**Search of arsenic-doped crystals that contain sulfur for a wanted maximum gap near the Fermi level**

Which of these 9 arsenic-doped crystals that contain sulfur has a maximum gap near the Fermi level of 1.730 eV, give or take 0.060 eV? One candidate at a time, PBE calculations in GPAW 26.7.0 answer that.

Here is the change in volume per atom for each candidate, taken from earlier calculations:

```
candidate      crystal structure                                                                defect  change in volume (%)
CsLi3S2                    P-3m1                                            As-doped, cell of 36 atoms                  1.49
Zr2Hf2Si4Se3S               I4mm                                            As-doped, cell of 48 atoms                  0.18
NaS2                       I-42d                                            As-doped, cell of 24 atoms                  1.97
Pb2SeS                      R-3m                                            As-doped, cell of 28 atoms                 -1.22
K2S                 antifluorite                                            As-doped, cell of 24 atoms                  2.66
TaCu3S4                    P-43m                                            As-doped, cell of 32 atoms                  0.66
Sn2SeS3                     Ima2                                            As-doped, cell of 24 atoms                 -0.53
CaBe2CS                     P3m1  As-doped, +1.2% biaxial strain in the (0001) plane, cell of 30 atoms                  0.75
ZnBeS2                      P3m1    As-doped, −3% biaxial strain in the (0001) plane, cell of 36 atoms                  0.69
```

For arsenic-doped crystals that contain sulfur, earlier results suggest that a larger change in volume per atom usually comes with a larger maximum gap near the Fermi level, so the choice follows that trend. A first run on As-doped Pb2SeS yields 0.314 eV. That is too low, so a crystal with a larger change in volume per atom comes next: As-doped ZnBeS2, whose change in volume per atom is 0.69 %. It gives 2.661 eV. Based on a straight line through the previous two results, a change in volume per atom of about -0.07 % should do it. That makes As-doped Zr2Hf2Si4Se3S (0.18 %) the best choice left, and it gives 0.204 eV. The last two results, joined by a straight line, reach the target at a change in volume per atom of about 0.50 %. So next is As-doped TaCu3S4, with 0.66 %, giving 1.702 eV. With that, the search is over, since this crystal meets the target within tolerance.